Searching crystals of space group P4/mmm that contain ruthenium for a wanted elastic constant C13

This search goes through 11 crystals of space group P4/mmm that contain ruthenium to find an elastic constant C13 of 168 GPa, within 5 GPa. We calculate the elastic constant C13 with MACE-MPA-0 in MACE 0.3.16 for one crystal at a time. Earlier calculations give the formation energy of each candidate, as the following table lists.

| candidate | formation energy (eV/atom) |
|---|---|
| Nb2FeRu | -0.14 |
| NbCo2Ru | -0.13 |
| Ba2ZrRuO6 | -2.62 |
| AlRuBi2O6 | -1.51 |
| RuPbSO2 | -0.59 |
| TiNb2Ru3 | -0.39 |
| Fe2CoRu | 0.08 |
| NbCoRu2 | -0.11 |
| CoRu2W | -0.02 |
| Al2CuRu | -0.53 |
| KLaRu2O6 | -1.84 |

Earlier results for crystals of space group P4/mmm that contain ruthenium guide the search. In these crystals, the elastic constant C13 is mostly higher when the formation energy is higher.

A first calculation for NbCoRu2 yields 219 GPa. A lower formation energy should bring the value down, so we try RuPbSO2 (-0.59 eV/atom) and find 61 GPa. A straight line through the last two results puts the target at a formation energy of about -0.26 eV/atom. Among the crystals left, Nb2FeRu comes nearest with -0.14 eV/atom, and it gives 183 GPa. Too high, so we pick a crystal with a lower formation energy, namely TiNb2Ru3 at -0.39 eV/atom. It yields 166 GPa. With this result, the search has found the crystal it needs.